## Setting the in-plane stress of Cu2ZnSnS4 (I-4) by biaxial strain in the (001) plane

The task is to determine the biaxial strain in the (001) plane that brings the in-plane stress of Cu2ZnSnS4 (I-4) to 0.649 GPa within 0.100 GPa. All runs use PBEsol in SIESTA 5.4.2. The set of permitted settings is -1.6, -0.8, +0.8 and +1.6 %. Runs outside this set are not possible.

The first run, at +1.6 %, gives 1.263 GPa. The current value is too high. Since more stretching needs more tensile stress, the next run uses +0.8 %. It gives 0.643 GPa. The result meets the target of 0.649 GPa within tolerance. The search ends after two runs. Interpolation between the runs puts exactly 0.649 GPa at about +0.808 %.